At which share of Te replaced by S does the lattice parameter a of ZnHg2Te3 (Imm2) come to 4.4405 Å, to within 0.0300 Å? This is answered here by PBE calculations using the unnamed plane-wave code. Calculations are available only at the settings 0, 33.3, 66.7 and 100 %.

Starting at 66.7 %, the calculation yields 4.2911 Å. The value is below the target, and the direction of change is not yet known, so 100 % is tried next. It gives 4.0811 Å. On a straight line through the last two results the target lies near 43 %. This is approximated by 33.3 %, which gives 4.4432 Å. With this result inside the tolerance, the search is complete after three runs.